Goal: find the biaxial strain in the (001) plane at which ZrTaNbN3 (Imm2) has a density of 10.46 g/cm³, give or take 0.02 g/cm³. Method: PET-OMAD-S in UPET. Calculations were possible at -1.2, 0, +1.2 and +2.4 %, and at no other settings.

Starting at 0 % gives 10.33 g/cm³. The value so far is too low. Since stretching a crystal usually lowers its density, the next run goes to -1.2 %, which gives 10.47 g/cm³.

That meets the target of 10.46 g/cm³ within the tolerance. The search is finished. If one wanted exactly 10.46 g/cm³, interpolation points to about -1.11 %.